For TiO2 (P2_1/c), we vary the pressure until the lattice parameter a matches 4.705 Å within 0.008 Å. All runs use PBEsol in the unnamed code. The available settings are limited to 0, 4, 8, 12 and 16 GPa.

We start at 0 GPa and obtain 4.780 Å. So far the result is too high. From physics, pressure usually shortens the lattice parameters. This points to 4 GPa, and the run gives 4.742 Å. A straight line through the last two runs reaches the target at about 7.9 GPa. The nearest available setting is 8 GPa, which gives 4.703 Å. This satisfies the tolerance, and the search concludes.